# Finding the pressure at which Bi2S2O (P4/nmm) has the desired band gap

At what pressure does the band gap of Bi2S2O (P4/nmm) reach 0.854 eV, within 0.008 eV? This is determined by calculations with rev-vdW-DF2 in VASP 6.6.1. Runs can be carried out at the following settings only: 0, 2, 4 and 8 GPa.

The initial run at 0 GPa gives a value of 0.904 eV. Since the first run was made at an extreme setting and returned a value that was too high, the search can continue in one direction only. The next run used 2 GPa and gave 0.856 eV. This agrees with the target of 0.854 eV within the tolerance. The search stops.